Our goal here is a band gap of 1.307 eV for SiC (zinc blende), within 0.010 eV. We vary the shear strain between [001] and [110] and calculate each setting with LDA in Quantum ESPRESSO 7.5. The runs are limited to 0, +1.5, +3 and +4.5 %, and nothing in between.

We start at +3 % and get 1.124 eV. That is too low, and one run doesn't tell us which way to go, so we try +1.5 % next, which gives 1.219 eV. Fitting a straight line to the last two results, we land at roughly +0.1 %. The closest setting is 0 %, and there we get 1.301 eV. So 0 % is our answer, with 1.301 eV. It takes three runs to get there.